**Search over pressure for a set density of CsCaBr3 (cubic perovskite)**

The task is to find the pressure for which the density of CsCaBr3 (cubic perovskite) equals 4.4 g/cm³, allowing 0.1 g/cm³. Runs are done with PBE in GPAW. We are restricted to 0, 1.5, 3 and 6 GPa. Any other setting cannot be run.

Run 1, at 0 GPa, gives 3.6 g/cm³. As the value is too low and pressure raises the density, the search moves to 3 GPa. This gives 4.0 g/cm³. Drawing a straight line through the last two points puts the target near 6.0 GPa. The closest setting on offer is 6 GPa. Result: 4.3 g/cm³. This is close enough to 4.4 g/cm³, so the search ends here, after three runs.

The runs, tabulated in the order they were performed:

```
pressure (GPa)  density (g/cm³)
0                           3.6
3                           4.0
6                           4.3
```